Among 14 crystals of space group Pm, the search looks for one with a Debye temperature of 184.3 K (within 20.0 K). Each candidate is calculated separately with PET-OMat-S in UPET 0.3.1. For each candidate, the volume per atom is already known from previous calculations. These values are listed below.

```
candidate       volume per atom (Å³)
Nb3IrSi4                      15.197
Ni3Pt5Si6Ge2                  14.589
Co4CuIrWMo                    12.384
Mn3CoB4                        8.207
Si2Ge5C5                      13.425
Co3PtSi4                      12.680
CdCu3O4                       12.514
Ni3PdPt2SiGe2                 13.732
Ni3Pd2PtSiGe2                 13.683
AlGa2BiP4                     23.182
CoPd3Pt2Si3                   14.206
Mg3ZnCd4Te5Se3                32.073
Cu5Au3Sn8                     21.072
Al4Ga2Sb3AsP2                 25.750
```

Within crystals of space group Pm, previous results show an opposite trend between the two properties: as the volume per atom increases, the Debye temperature mostly decreases. The next candidate is chosen with this in mind. The first candidate is Mn3CoB4, and its Debye temperature comes out as 792.0 K. That is above the target. The next candidate therefore has a larger volume per atom: Mg3ZnCd4Te5Se3, at 32.073 Å³, which gives 182.9 K. This is the crystal that was looked for, found after two runs.